Search among crystals that contain tin for a given transverse speed of sound

To find which of 8 crystals that contain tin has a transverse speed of sound of 1.692 km/s within 0.060 km/s, I calculated the candidates one by one using SevenNet at the SevenNet-0 level.

I list below the volume per atom of the candidates, as known from earlier calculations.

```
candidate,volume per atom (Å³)
ZrNiSn (P-62m),18.045
Zr10Al3Sn3 (P-62m),22.192
SrLa2SnO6 (P2_1/c),16.060
Ba3NbSn2O9 (P-3m1),14.981
Cu4SiSnO8 (C2/m),10.896
MgSiGeSnN4 (P1),12.972
SnPb3Te4 (P4/mmm),34.811
Hf2Sn2SeS7 (Cm),24.150
```

The choice was guided by earlier results for crystals that contain tin, in which a larger volume per atom mostly came with a lower transverse speed of sound.

1. I began with Cu4SiSnO8, which gave 2.458 km/s.
2. This is too high, so I turned to a crystal with a larger volume per atom: Zr10Al3Sn3, whose volume per atom is 22.192 Å³. It gave 2.220 km/s.
3. The value was too high. Hf2Sn2SeS7 has a larger volume per atom (24.150 Å³) and gave 1.835 km/s.
4. With the result too high, a larger volume per atom was called for, and SnPb3Te4 (34.811 Å³) came next, giving 1.696 km/s.

With this result inside the tolerance, this crystal is the one sought, found after four runs.